The aim is to find the biaxial strain in the (0001) plane at which the density of RbLaS2 (R-3m) reaches 3.905 g/cm³, within 0.010 g/cm³. Calculations with PBE in VASP are used to answer this. Calculations are available only at -2, -1, 0, +1 and +2 %, so the question can be answered only for these settings.

The first run, at +1 %, gives 3.802 g/cm³. It is known that stretching a crystal usually lowers its density. With the current value too low, the search therefore continues at 0 %, where the result is 3.850 g/cm³. According to a linear estimate from the last two runs, the target lies at about -1.1 %. A run at the nearest available setting, -1 %, gives 3.900 g/cm³. The target is reached at -1 %, which gives 3.900 g/cm³. In total, three runs were made.

The following table collects every run described in this article, arranged in the sequence in which it was performed.

| strain (%) | density (g/cm³) |
|---|---|
| 1 | 3.802 |
| 0 | 3.850 |
| -1 | 3.900 |